We want the mean nearest-neighbour distance of Ge13Pb3 (P3m1) at 2.498 Å, within 0.003 Å, and need the pressure that gets us there. Method: PET-OMat-S, program: UPET 0.3.1. The available settings are limited to 0, 1, 2 and 4 GPa, and the answer must be sought among these.

Starting point 0 GPa, result 2.555 Å. With the value too high and knowing that pressure usually brings the atoms closer together, we step over to 2 GPa. That run gives 2.524 Å. Going by a linear estimate, about 3.7 GPa. The nearest setting is 4 GPa, giving 2.497 Å. This falls within the tolerance of the target, and the search ends after three runs.